Screening crystals that contain phosphorus by band gap

We calculate the band gap of 10 crystals that contain phosphorus one after the other with PBE+D4 in CP2K, until a value lies within 0.05 eV of 0.32 eV. Earlier calculations already provide the formation energy for each candidate. These values are:

```
candidate	structure	formation energy (eV/atom)
Al2PN	Pmc2_1	-0.9045
B4PN3	Imm2	-0.5486
Al3AsP2	I-4m2	-0.5481
Ba6Bi2PN	P-3m1	-0.8402
Al3GaSb3P	Amm2	-0.1717
NaSrIn3P4	P-43m	-0.2685
Ga7InAs7P	Cm	-0.2798
In3AsP2	I-4m2	-0.1898
GaTlP2	R3m	-0.0578
Li3PSeS3	Cm	-0.9449
```

For crystals that contain phosphorus, earlier results indicate that the band gap is mostly smaller where the formation energy is higher. The choice of candidates follows this trend.

1. The first candidate is In3AsP2, with a band gap of 0.19 eV.
2. Too low. Next is NaSrIn3P4, whose formation energy is lower at −0.2685 eV/atom. Result: 0.34 eV.

With this result the crystal in question is found, after two runs.